Matching a target band gap within a set of crystals that contain gold

Which of 9 crystals that contain gold has a band gap of 1.058 eV, to within 0.060 eV? To answer this, the band gap is calculated candidate by candidate with HSE06, using VASP 6.6.1.

The table below gives, for each candidate, the formation energy obtained in earlier calculations.

| candidate | structure | formation energy (eV/atom) |
|---|---|---|
| AlAuHg2S4 | I-42m | -0.452 |
| AuIrS2 | R-3m | -0.493 |
| LaInAu2O4 | C2/m | -1.620 |
| InAu2BS4 | I-4 | -0.250 |
| Ga2Au2TeS3 | C2 | -0.408 |
| AuIrSe2 | R-3m | -0.394 |
| Au2HgSiTe3S | Cm | -0.155 |
| AlAuS2 | R-3m | -0.827 |
| LaGaAu2O4 | C2/m | -1.628 |

In earlier results for crystals that contain gold, those with a higher formation energy have mostly shown a smaller band gap, and the selection of candidates relies on this.

The first candidate is LaGaAu2O4, for which the band gap comes out as 2.066 eV. The result is above the target, so we continue with AlAuS2, a candidate with a higher formation energy (-0.827 eV/atom), and obtain 2.511 eV. Against the expectation, the value for AlAuS2 lies further from the target, which shows that the formation energy does not determine the outcome by itself. We proceed with the search. Because the last result is too high, we move to InAu2BS4, whose formation energy of -0.250 eV/atom is higher. The calculation yields 1.077 eV. With this value inside the tolerance, the crystal sought has been found, and the search ends after three runs.